Find which of 11 crystals that contain sodium has a minimum direct gap within 0.20 eV of 3.83 eV. Each candidate is calculated in turn, using PBEsol in GPAW 26.7.0. The following table lists the volume per atom for each candidate, taken from earlier calculations.

| candidate | structure | volume per atom (Å³) |
|---|---|---|
| Na2Mg2SbP | P4mm | 23.969 |
| Na2AlBSe4 | I-4 | 22.611 |
| Na2AlGaTe4 | Pc | 33.004 |
| Na2O | Pn-3m | 20.957 |
| NaLi3H4 | Pmmm | 9.502 |
| KNa2AlF6 | Fm-3m | 15.100 |
| Na2Ga2Te3Se | Fmm2 | 26.434 |
| Cs2NaScI6 | Fm-3m | 41.641 |
| NaGaH4 | P4_2/nmc | 12.233 |
| Cs2NaGaCl6 | P4/mmm | 27.447 |
| Na4H3F | Pm-3m | 13.291 |

Among crystals that contain sodium, a larger volume per atom has mostly gone with a smaller minimum direct gap in earlier results, and we use this to choose.

The calculation for Na2Ga2Te3Se, taken first, gives 0.54 eV. Below target, so the next candidate has a smaller volume per atom. This is NaGaH4, at 12.233 Å³, giving 3.72 eV. We have found the crystal matching 3.83 eV, after two runs.